Which biaxial strain in the (100) plane gives Al2GaBN4 (I-42m) a Young's modulus of 366 GPa, to a tolerance of 1 GPa? Runs with PBEsol in Quantum ESPRESSO 7.5 settle the question. The available runs are limited to the settings -0.8, 0, +0.8 and +1.6 %.

A first run at 0 % gives 363 GPa.

Since the result is too low and its trend with the setting is not yet known, a further run follows at -0.8 %, with 366 GPa. This falls within the tolerance of the target, so the search ends.